Target: a cohesive energy of 3.91 eV/atom, within 0.08 eV/atom. Candidates: 13 crystals that contain zinc. Each is calculated in turn with RPA@HF in VASP. The geometries come from a prior relaxation with r2SCAN.

The following table gives each candidate with its mean atomic mass, known beforehand.

```
candidate  structure  mean atomic mass (u)
MgZnO2         P-4m2                  30.4
ZnSiO3           R3c                  28.3
ZnCN2           R-3m                  26.4
ZnBeSe2          R3m                  58.1
SrZn2O3         Immm                  44.4
ZnCdTeSe        Pmm2                  96.1
HgZnTe2        P-4m2                 130.3
ZnCdSeS         Pmm2                  72.2
ZnAlPSe          R3m                  50.6
ZnGeO3           R3c                  37.2
ZnAlSbSe         R3m                  73.3
CaZnO2         P-4m2                  34.4
ZnCdO2         P-4m2                  52.4
```

Earlier results cover crystals that contain zinc. Within this group, the cohesive energy is mostly lower when the mean atomic mass is higher. This trend guides the next choice.

The first candidate is CaZnO2. Its cohesive energy comes out as 4.12 eV/atom.

The last result is too high. A crystal with a higher mean atomic mass is next. This is SrZn2O3, with a mean atomic mass of 44.4 u. It gives 3.87 eV/atom.

The tolerance is met. This crystal is the result of the search.